**Finding the pressure at which La2CoPdSi4 (Amm2) attains a chosen lattice parameter c**

At what pressure does La2CoPdSi4 (Amm2) reach a lattice parameter c of 10.9329 Å, within 0.0300 Å? I addressed this with a series of PBEsol calculations in CP2K 2026.2. Calculations can be carried out only at the following settings: 0, 4, 8 and 16 GPa.

I started the search at 0 GPa, which gave 11.5588 Å. The value obtained so far was too high. Since pressure usually shortens the lattice parameters, I chose 4 GPa as the next setting, which gave 11.3635 Å.

From a linear estimate through the last two points, the target should lie at roughly 12.8 GPa. I chose 16 GPa as the nearest available setting, which gave 10.9373 Å. The result agrees with the target within the tolerance, and the search was complete after three runs.